The task is to find a pressure for GaAlSb2 (P-4m2). At that pressure, the maximum zone-centre phonon frequency without LO shift should be 341 cm⁻¹, within 1 cm⁻¹. Calculations with PBE in VASP 6.6.1 answer this. The settings at which a calculation may be performed are restricted to 0, 1, 2 and 4 GPa.

The first run is at 1 GPa. It gives 322 cm⁻¹. The value is too low. With one run, the direction is open. A second run at 4 GPa yields 341 cm⁻¹. The target is met within the tolerance. That ends the search after two runs.